Which of 16 crystals of three elements has a minimum direct gap of 0.542 eV, to within 0.100 eV? To answer this, the minimum direct gap is calculated for individual candidates in turn, using PBEsol in GPAW. The geometries were taken from an earlier relaxation with PBE. The mean atomic masses of the candidates are known beforehand and are tabulated below.

| candidate | mean atomic mass (u) |
|---|---|
| ZnSiN2 (R3m) | 30 |
| SiSnSe4 (Fmm2) | 77 |
| BaTi2O5 (C2/m) | 39 |
| AlBiO3 (R3c) | 57 |
| MgCd2Se3 (P3m1) | 81 |
| Ba2PbO4 (I4/mmm) | 78 |
| CsSnI3 (P4/mbm) | 126 |
| Al3InN4 (C2/m) | 31 |
| Si5GeN8 (I-4) | 23 |
| TiGeO4 (Pmmm) | 31 |
| Al5GaSb6 (P31m) | 78 |
| Si2PbN4 (Pm) | 46 |
| MgCdSe2 (P6_3mc) | 74 |
| Cd2SnO4 (Pbam) | 58 |
| LiNbO3 (Cmcm) | 30 |
| NaAlO2 (Fd-3m) | 20 |

Within crystals of three elements, earlier results show a smaller minimum direct gap for most of those with a higher mean atomic mass. This serves as a guide in choosing among the candidates.

A first calculation, for MgCd2Se3, gives 0.831 eV. With the result too high, a candidate with a higher mean atomic mass is selected, namely CsSnI3 at 126 u. It yields 0.557 eV. The search is therefore complete, with this crystal as the result after two runs.